Here we search for the strain along [0001] under uniaxial stress that gives Co2Ni2PdPt (P3m1) a volume per atom of 12.279 Å³, with a tolerance of 0.010 Å³, by running PBEsol calculations in the unnamed plane-wave code. Runs are available at -1.6, -0.8, 0, +0.8 and +1.6 % and at no other settings.

Starting at 0 %, the calculation returns 12.178 Å³. The result is too low, and stretching a crystal usually gives it more volume. Following that, we choose +0.8 % for the next run and obtain 12.230 Å³. A straight line through the last two runs reaches the target at about +1.55 %. The nearest available setting is +1.6 %, which gives 12.284 Å³. That is within the tolerance, and no further runs are needed.